Calculations with PBE+D3(BJ) in GPAW were run for Ga2In2AsP3 (Pmm2) to find the share of As replaced by Sb giving a band gap of 0.14 eV, within 0.03 eV. The crystal structures had been relaxed beforehand with PBEsol. Runs were limited to 0, 33.3, 66.7 and 100 %, and the answer was sought among these settings only.

The search began with a run at 0 % and a result of 0.64 eV. The opening run sat at one end of the range of settings, and its result was too high. That left settings on one side only, and the run at 66.7 % that followed gave 0.16 eV. This was within the tolerance, and the search ended there.